## Adjusting the minimum direct gap of MoS2 (P6_3/mmc) by strain along [11-20] under uniaxial stress

The strain along [11-20] under uniaxial stress is varied until the minimum direct gap of MoS2 (P6_3/mmc) equals 1.31 eV to within 0.01 eV. Each run is a calculation with GFN1-xTB in tblite 0.8.0. Calculations are available only at the following settings: -1.5, -0.75, +0.75 and +1.5 %.

An initial calculation at -1.5 % yields 1.40 eV. At the extreme setting used first, the computed value is too high. The remaining settings lie on a single side, and +0.75 % is taken next. It gives 1.31 eV. This result is within the tolerance, and the search ends after two runs.